Selecting a crystal with a prescribed density from crystals that contain silicon

This section searches 13 crystals that contain silicon for a density of 11.46 g/cm³, with a tolerance of 0.20 g/cm³. Each candidate is calculated in turn with PBE using VASP. The mean atomic mass of each candidate is already known and is listed below.

<table>
<tr><th>candidate</th><th>structure</th><th>mean atomic mass (u)</th></tr>
<tr><td>SiB5</td><td>C2/m</td><td>14</td></tr>
<tr><td>LiSiC</td><td>Cmcm</td><td>16</td></tr>
<tr><td>Si3Se2</td><td>I-4m2</td><td>48</td></tr>
<tr><td>Si2Ge</td><td>P6_3/mmc</td><td>43</td></tr>
<tr><td>NbSi2</td><td>P6_422</td><td>50</td></tr>
<tr><td>Hf4Si</td><td>P4/nbm</td><td>148</td></tr>
<tr><td>Si4C3</td><td>P3m1</td><td>21</td></tr>
<tr><td>Si3S2</td><td>Pm-3m</td><td>30</td></tr>
<tr><td>ZrSi7</td><td>P4/mmm</td><td>36</td></tr>
<tr><td>NbSiN3</td><td>P2_1</td><td>33</td></tr>
<tr><td>Si3Bi2Te2</td><td>P6mm</td><td>108</td></tr>
<tr><td>HfSi2N2</td><td>Fmmm</td><td>53</td></tr>
<tr><td>ScSi5</td><td>P-4m2</td><td>31</td></tr>
</table>

Among crystals that contain silicon, a higher mean atomic mass mostly goes with a higher density, according to earlier results. The search makes use of this. Starting with Si4C3, the density is found to be 3.09 g/cm³. This result is too low, so the next candidate has a higher mean atomic mass: Hf4Si, with 148 u. It gives 11.42 g/cm³. This crystal fulfils the condition, which concludes the search.